**Search over pressure for a target band gap in SiO2 (P3_221)**

The question was at which pressure the band gap of SiO2 (P3_221) reaches 5.90 eV, within 0.02 eV. We answered it with PBEsol calculations in VASP. Runs were only possible at 0, 1.5, 3 and 6 GPa.

A first run was made at 6 GPa and gave 6.06 eV. After the first run at the end of the range gave too high a value, the only settings left were on one side of it. We ran 1.5 GPa next. The result was 5.80 eV.

Drawing a straight line through the last two results put the target near 3.2 GPa. The closest setting we could use was 3 GPa. It gave 5.90 eV. It lay within the tolerance, and the search stopped there.